Finding the biaxial strain in the (100) plane that gives Ni4B3 (C2/c) a chosen mean nearest-neighbour distance

For Ni4B3 (C2/c), we search for the biaxial strain in the (100) plane that brings the mean nearest-neighbour distance to 1.967 Å, accepting any result within 0.002 Å. All runs use PBE in VASP. Runs are available at -2, -1, 0, +1 and +2 % and at no other settings.

We begin at +1 % and obtain 1.998 Å. The value obtained so far is too high. Since stretching a crystal usually moves its atoms apart, the next run uses -1 %, which gives 1.976 Å. Fitting a straight line through the last two runs, we expect the target near -1.8 %. The closest setting available is -2 %, and there the result is 1.966 Å. The result is close enough to the target of 1.967 Å, and no further runs are needed.